Searching among crystals that contain tin for a prescribed shear modulus

Among 12 crystals that contain tin, we seek one whose shear modulus is 98.1 GPa within 5.0 GPa, calculating candidates one by one with PBE in VASP.

The table below lists the volume per atom of each candidate, taken from calculations carried out previously.

```
candidate,volume per atom (Å³)
ZrTiPd2Sn2 (P-4m2),20.905
SnC7 (P-43m),8.146
Cd4SiSnO8 (F-43m),13.383
Cd2SnO4 (Pbam),13.308
Si6SnC (R3m),19.067
Na2LiSn (P6_3/mmc),27.526
Si5SnC6 (P3m1),11.423
GeSnS2 (Cm),23.308
Ni2AuSn (Heusler),14.918
Hf2SiSnO8 (Pmmm),11.624
Sr2TiSnO6 (P4/mmm),13.072
Sn2TeS (P4/mmm),29.324
```

In earlier results for crystals that contain tin, the volumes per atom and shear moduli have mostly moved in opposite directions, a larger volume per atom usually meaning a lower shear modulus. The selection follows this pattern. Starting with Cd2SnO4, one obtains a shear modulus of 43.1 GPa. As the result falls short of the target, the next candidate should have a smaller volume per atom. Si5SnC6, with 11.423 Å³, yields 155.2 GPa. On a linear estimate from the last two results, the target corresponds to a volume per atom of roughly 12.383 Å³. The closest remaining candidate is Sr2TiSnO6, at 13.072 Å³, which yields 95.8 GPa. As the value lies within the tolerance of the target, this crystal is the one sought, found after three runs.